There are 13 crystals that contain germanium to choose from. We want one with a minimum direct gap of 2.510 eV, give or take 0.100 eV. We calculate one candidate at a time with PW91 in GPAW.

The table below lists the mean nearest-neighbour distance of each candidate. These values come from earlier calculations.

```
candidate,mean nearest-neighbour distance (Å)
GeO2 (P3_121),1.78
SiGe (Pmma),2.41
GeO2 (rutile),1.90
GeO2 (I4_1/amd),1.89
SiGeO4 (Cmmm),1.83
SiGe3 (P3m1),2.45
Si2Ge (Imm2),2.39
TiGeO4 (Cmmm),1.93
GeTe (R3m),2.85
HfTiGe2O6 (Amm2),1.92
Cs2GeCl6 (Fm-3m),2.65
HfGeO4 (Cmmm),1.96
SiGeO4 (I-4),1.67
```

Earlier results for crystals that contain germanium show a trend. Those with a larger mean nearest-neighbour distance mostly have a smaller minimum direct gap. I used this to choose the next candidate.

The first candidate is Si2Ge. Its minimum direct gap comes out as 1.081 eV. The value is too low, so the next crystal needs a smaller mean nearest-neighbour distance. We try HfGeO4 (1.96 Å) and get 1.447 eV. Since the result is too low, we look for a smaller mean nearest-neighbour distance. SiGeO4 (I-4) has 1.67 Å. Its result is 4.592 eV. A straight line through the last two results puts the target at a mean nearest-neighbour distance of about 1.86 Å. Of the crystals left, GeO2 (I4_1/amd) comes closest, at 1.89 Å. It gives 2.460 eV. This is within the tolerance. So this crystal is the one, found after four runs.